Calculations with VASP 6.6.1 at the PBE level were used to find the share of Cs replaced by K for which the lattice parameter c of Cs2TaCl6 (Fm-3m) lies within 0.0300 Å of 10.5568 Å. I could run the calculations only at the following settings: 0, 25, 50, 75 and 100 %.

The starting point was 50 %, where the value came out as 10.3800 Å. As the result was below the target and its direction of change was not yet known, I tried 0 % next and obtained 10.6227 Å.

From a straight line through the previous two runs, I estimated about 14 %. The nearest setting available was 25 %, where the value came out as 10.4774 Å. The search ended without a match. The target of 10.5568 Å falls between the results for the neighbouring settings 0 % and 25 %, but both lie outside the tolerance. I report 0 % as the closest, at 10.6227 Å, and linear interpolation places the target near 11 %.